This page records a search for the thickness of a film with (010) faces that brings the surface energy of HfPtSi2 (Pmn2_1) to 2.024 J/m² (tolerance 0.002 J/m²), using PBEsol as implemented in the unnamed code. Only the following settings can be computed: 5.7, 11.4, 17.1 and 22.8 Å.

A first calculation at 11.4 Å gives a value of 1.983 J/m².

As the value falls short of the target and the direction is not yet known, the next run is placed at 17.1 Å. It gives 2.023 J/m².

This agrees with the target of 2.024 J/m² within the tolerance, and the search ends after two runs.